## Al2Co (antifluorite): control of the lattice parameter a by variation of the share of Co replaced by Ni

Runs at different values of the share of Co replaced by Ni were performed with r2SCAN in the unnamed code in order to bring the lattice parameter a of Al2Co (antifluorite) to 5.6332 Å, within 0.0010 Å. Only the settings 0, 25, 50, 75 and 100 % could be sampled in the runs.

The search is started at 25 %, which yields 5.6214 Å. This value is too low. Since a single run does not show in which direction the setting must be changed, a second calculation is performed at 0 %, which gives 5.6136 Å. The result moved away from the target, and the search is continued in the opposite direction at 50 %, where 5.6274 Å is obtained. A linear estimate from the last two runs places the target at about 71 %. The calculation is therefore performed at 75 %, the closest available setting, and yields 5.6332 Å. The target value, 5.6332 Å, is thus reached within the tolerance, and the search was stopped.